The question is which of 13 crystals that contain indium has a mean nearest-neighbour distance of 2.07 Å, within 0.03 Å. The mean nearest-neighbour distance is calculated with MACE-MPA-0 in MACE 0.3.16, one candidate after the other. Each candidate's mean atomic mass is already known. It is listed below.

```json
[
  {"candidate": "InB3P4", "structure": "P-4m2", "mean atomic mass (u)": 33.9},
  {"candidate": "In5Sb2As3", "structure": "Cm", "mean atomic mass (u)": 104.2},
  {"candidate": "In5Sb3AsP", "structure": "R3m", "mean atomic mass (u)": 104.5},
  {"candidate": "InAs3Se2O4", "structure": "Amm2", "mean atomic mass (u)": 56.2},
  {"candidate": "La2InRuO6", "structure": "I4/m", "mean atomic mass (u)": 59.0},
  {"candidate": "Sc3InN4", "structure": "Pm-3m", "mean atomic mass (u)": 38.2},
  {"candidate": "In3Cu", "structure": "Immm", "mean atomic mass (u)": 102.0},
  {"candidate": "Ga3In2P5", "structure": "R3m", "mean atomic mass (u)": 59.4},
  {"candidate": "Sr2Mg3InAg2", "structure": "I4mm", "mean atomic mass (u)": 72.3},
  {"candidate": "RbInS2", "structure": "P6_3/mmc", "mean atomic mass (u)": 66.1},
  {"candidate": "AlGaIn5N7", "structure": "R3m", "mean atomic mass (u)": 54.9},
  {"candidate": "In5Sb2AsP2", "structure": "R3m", "mean atomic mass (u)": 95.4},
  {"candidate": "InTlS2", "structure": "P6_3/mmc", "mean atomic mass (u)": 95.8}
]
```

In earlier results for crystals that contain indium, the mean atomic mass and the mean nearest-neighbour distance mostly rise together. A higher mean atomic mass points to a larger mean nearest-neighbour distance. This guides the search. The first candidate is Sr2Mg3InAg2. Its mean nearest-neighbour distance comes out as 3.10 Å. Too high. We pick a candidate with a lower mean atomic mass, InB3P4 (33.9 u). The result is 2.06 Å. This is the crystal the search looked for.